The question here is which of 13 crystals of space group P-3m1 has a volume per atom of 22.8 Å³, within 0.4 Å³. The volume per atom is calculated with HSE06+D3 in VASP 6.6.1, for one candidate at a time. The mean atomic mass is already known for every candidate and is listed in the table below.

| candidate | mean atomic mass (u) |
|---|---|
| ZrSn3Se8 | 90 |
| PtSn3S8 | 67 |
| Pt3SnS8 | 80 |
| V2Pd3S8 | 52 |
| In2TeSe | 109 |
| Mg2In2Te2S3 | 70 |
| TiP2O6F2 | 22 |
| WSeS | 98 |
| Zr3HfS8 | 59 |
| Zr2SeS3 | 60 |
| ZrMo2O8 | 37 |
| In2Se3 | 93 |
| Mg2Al2Se5 | 55 |

Earlier results for crystals of space group P-3m1 show that those with a higher mean atomic mass mostly have a larger volume per atom as well, and this guides the choice among the candidates.

The search starts with ZrMo2O8, and the result is 16.4 Å³.

As the last result is too low, we move to Mg2In2Te2S3, whose mean atomic mass is higher at 70 u, and obtain 26.1 Å³.

Joining the last two results by a straight line suggests a mean atomic mass of about 59 u for the target. Among the crystals not yet calculated, Zr3HfS8, with 59 u, lies nearest, and its result is 23.1 Å³.

With this value inside the tolerance, the crystal in question has been found.